Sought: the biaxial strain in the (0001) plane that gives W4SeS7 (P3m1) a density of 8.40 g/cm³, within 0.01 g/cm³. All runs were made with GFN1-xTB in tblite 0.8.0. No settings other than -1, -0.5, 0, +0.5 and +1 % were considered in the calculations.

At 0 %, the first run yields 8.33 g/cm³. The next run used -1 %, which gave 8.47 g/cm³. This setting was chosen on the side indicated by physics, since stretching a crystal usually lowers its density and the preceding value was too low.

The target is estimated at about -0.50 % by a straight line through the two latest runs. The nearest setting that can be used is -0.5 %, and it gives 8.40 g/cm³. The target 8.40 g/cm³ is thereby reached within the tolerance, and no further runs were made.